# Search over biaxial strain in the (001) plane for a target density of states near the Fermi level of RuO2 (rutile)

Which biaxial strain in the (001) plane gives RuO2 (rutile) a density of states near the Fermi level of 0.505 states/eV per atom within 0.008 states/eV per atom? Calculations with PBEsol in VASP 6.6.1 answer this. Runs are restricted to -3, -1.5, 0, +1.5 and +3 %, with no intermediate settings possible.

At 0 %, the first calculation yields 0.563 states/eV per atom.

The value is too high, but a single point gives no direction. At +3 % the result is 0.764 states/eV per atom.

The last two runs, joined by a straight line, point to about -0.9 %. At -1.5 %, the nearest setting available, the result is 0.529 states/eV per atom.

The last step helped but fell short. The run at -3 %, further along, gives 0.509 states/eV per atom.

With the result this close to 0.505 states/eV per atom, within the tolerance, no further runs are needed. The search took four runs.